Which of 16 crystals of three elements has a maximum zone-centre phonon frequency without LO shift of 335.10 cm⁻¹, within 20.00 cm⁻¹? Candidates are calculated one at a time, using r2SCAN in the unnamed code. Earlier calculations give the bulk modulus of each candidate:

```
candidate         structure  bulk modulus (GPa)
SrTiO3     cubic perovskite              189.24
AlInO3                  R32              212.58
ZrTiN2               P4/mmm              271.46
Zr3RuN4              I4/mmm              266.32
NbW2C3                P-6m2              355.46
TaNbN2                 Imm2              343.89
KAg2Cl3                Immm               34.02
TaW2N3                P-62m              386.11
TiAlPt2              P4/mmm              206.67
LaAg3B2              P6/mmm              116.06
NbWC                 Pmn2_1              296.61
InAg2Au               P-3m1               89.52
AlNiCu2               F-43m              168.40
ZrSnTe               P4/nmm               88.10
Ti3AlGe               Pm-3m               96.57
InAg2Au               P-6m2               89.92
```

Among crystals of three elements, a higher bulk modulus mostly goes with a higher maximum zone-centre phonon frequency without LO shift. Earlier results show this. The choice of candidate follows it.

First up: ZrSnTe, with a calculated maximum zone-centre phonon frequency without LO shift of 211.10 cm⁻¹. Too low. AlNiCu2, with a higher bulk modulus of 168.40 GPa, comes next. It yields 318.63 cm⁻¹. This is the crystal sought. The search ends.